Sought: the share of Se replaced by S at which the band gap of MgZn2CdSe4 (Cm) reaches 1.34 eV, within 0.05 eV. This is answered by calculations with LDA in CP2K 2026.2. Runs can be performed at the following settings only: 0, 25, 50, 75 and 100 %.

The search begins at 25 %, which gives 1.19 eV. This is too low. With one run, the direction is not yet known, so a second run is made at 0 %, giving 1.09 eV.

The direction was wrong. A run on the other side, at 50 %, gives 1.43 eV. No available setting satisfies the tolerance. 25 % and 50 % are neighbours whose results enclose 1.34 eV, but neither is close enough. 50 % is the closest, with 1.43 eV. Linear interpolation between them gives about 41 %.